**ZrMoN2 (P-6m2): in-plane stress as a function of biaxial strain in the (0001) plane**

A search was made for the biaxial strain in the (0001) plane that brought the in-plane stress of ZrMoN2 (P-6m2) to 4.90 GPa, within 0.90 GPa, using calculations with PBEsol in GPAW. Runs were possible only at the following settings: -1.5, -0.75, +0.75 and +1.5 %.

A first calculation was carried out at -1.5 % and gave -9.46 GPa. The current value was too low, and because more stretching needs more tensile stress, the search turned to the side this implied. At -0.75 % the result was -4.61 GPa. A linear estimate put the target at approximately +0.72 %. The closest setting that could be used was +0.75 %, where the result was 4.30 GPa. This value satisfied the tolerance set for the target, and the search finished after three runs in total.